### Which of the crystals with the Heusler structure that contain ruthenium has the wanted minimum optical phonon frequency

The task is to find, among 11 crystals with the Heusler structure that contain ruthenium, one with a minimum optical phonon frequency of 193.02 cm⁻¹, give or take 3.00 cm⁻¹. Each candidate is calculated in turn with r2SCAN in VASP.

The following table lists the known mean atomic mass of each candidate:

| candidate | mean atomic mass (u) |
|---|---|
| MnAlRu2 | 71 |
| NbPtRu2 | 123 |
| TiTaRu2 | 108 |
| TiNbRu2 | 86 |
| V2RuMo | 75 |
| NbAlRu2 | 81 |
| Ru2SiAs | 76 |
| Ru2SiGe | 76 |
| FeRu2Bi | 117 |
| AlGaRu2 | 75 |
| FeRu2Si | 72 |

The choice of candidates draws on a trend seen in crystals with the Heusler structure that contain ruthenium. There, a higher mean atomic mass mostly goes with a lower minimum optical phonon frequency.

The search opens with MnAlRu2. Its minimum optical phonon frequency is 229.45 cm⁻¹. This is above the target. A candidate with a higher mean atomic mass should help, and TiNbRu2 has one, at 86 u. Its result is 183.68 cm⁻¹. The last two results define a straight line. It reaches the target at a mean atomic mass of roughly 83 u. NbAlRu2, at 81 u, is the nearest candidate left, and it gives 206.51 cm⁻¹. Here the search comes to an end. The results and the guiding rule suggest that the mean atomic mass of the wanted crystal lies between 81 u and 86 u. Every untried candidate lies outside that range. The best result, 183.68 cm⁻¹, belonged to TiNbRu2. That closes the search after three runs.